Here is the search for a formation energy of -0.44 eV/atom, within 0.04 eV/atom, among 10 crystals of space group P6_3/mmc. Each candidate was calculated in turn with r2SCAN in GPAW. I have listed the mean nearest-neighbour distance for every candidate below, as known from earlier calculations.

| candidate | mean nearest-neighbour distance (Å) |
|---|---|
| CuTe | 2.53 |
| PbSe | 2.98 |
| TiSb | 2.74 |
| GaInTe3 | 2.83 |
| MgCrN2 | 2.03 |
| NbMoN2 | 2.20 |
| BaTiO3 | 2.16 |
| Cs3Bi | 3.96 |
| Li2MgPb | 2.86 |
| MgMoN2 | 2.13 |

The guide here was a trend from earlier results for crystals of space group P6_3/mmc, in which a larger mean nearest-neighbour distance mostly comes with a higher formation energy.

1. I started with BaTiO3, which gave -3.21 eV/atom.
2. That is too low, so the next candidate needed a larger mean nearest-neighbour distance: Cs3Bi, with 3.96 Å. It gave -0.43 eV/atom.

That matches the target of -0.44 eV/atom, so the search among the crystals ended here after two runs.